The biaxial strain in the (010) plane at which AlCu3 (Pmmn) reaches a target density

For AlCu3 (Pmmn), we search for the biaxial strain in the (010) plane that brings the density to 7.17 g/cm³. A result within 0.01 g/cm³ counts as a match. The method is PBE, and the program is VASP 6.6.1. Only the following settings are possible for the runs: -0.5, 0, +0.5 and +1 %.

The first result, at 0 %, is 7.21 g/cm³. It is known that stretching a crystal usually lowers its density. The current value is too high, so the next setting was +1 %. This run gave 7.12 g/cm³. A linear estimate from the last two runs gives about +0.44 %. The closest setting we have is +0.5 %. The run there gives 7.17 g/cm³. This result is within the tolerance. The search took three runs in total.